## Tuning the mean nearest-neighbour distance of SrAgBiSe3 (P2_1/m) by thickness of a film with (010) faces

The question is at which thickness of a film with (010) faces the mean nearest-neighbour distance of SrAgBiSe3 (P2_1/m) reaches 2.7441 Å, within 0.0020 Å. Calculations with r2SCAN in the unnamed plane-wave code answer it. Runs are available only at the following settings: 4.2, 6.3, 8.4 and 10.4 Å.

Starting at 8.4 Å gives a value of 2.7263 Å. This falls short of the target. A second setting is tried to see the trend. At 6.3 Å the result is 2.7238 Å. The search went the wrong way. Going to the other side, at 10.4 Å, gives 2.7445 Å. This value counts as a match for the target of 2.7441 Å. The search ends here.